Using revTPSS in VASP 6.6.1, we will calculate the band gap of 13 crystals that contain scandium one by one until we find one at 2.324 eV, allowing a deviation of 0.100 eV. From earlier calculations we already know the mean nearest-neighbour distance of each candidate. The table lists them.

```
candidate          structure  mean nearest-neighbour distance (Å)
Sc3InN                 Pm-3m                                 2.41
ScInO3      cubic perovskite                                 2.19
ScAlO3      cubic perovskite                                 1.96
Sc2GaN3               I4/mmm                                 2.17
ScAl2N3                 P3m1                                 1.93
ScInO3                   R32                                 2.12
LaScAl2O6              I-42m                                 1.98
Sc2InN3                P-3m1                                 2.27
LaScB2S6                 R-3                                 2.01
Sc2Ge2B               I4/mmm                                 2.26
Sc3GaIn4N8              P3m1                                 2.10
ScInB2S6                 R-3                                 1.97
KScHf2O6                Amm2                                 2.10
```

Earlier results for crystals that contain scandium show that those with a larger mean nearest-neighbour distance mostly have a smaller band gap. We can use this to guide the choice.

First on the list is ScInO3 (cubic perovskite), which gives a band gap of 0.000 eV.

Because the result is too low, we choose ScAl2N3, whose mean nearest-neighbour distance of 1.93 Å is smaller. Its result is 2.801 eV.

Using a straight line through the two latest results, the estimate is a mean nearest-neighbour distance of about 1.97 Å. Of the candidates left, ScInB2S6 (1.97 Å) is closest, and its result is 1.418 eV.

Next, we draw a straight line through the last two results. It meets the target near a mean nearest-neighbour distance of 1.94 Å, so we take ScAlO3, the closest remaining candidate at 1.96 Å, and get 1.535 eV.

So far the search has not found a match. From the results and the rule that guided the search, the crystal we want should have a mean nearest-neighbour distance between 1.93 Å and 1.96 Å, yet none of the remaining candidates falls in that range. The closest result came from ScAl2N3, with 2.801 eV.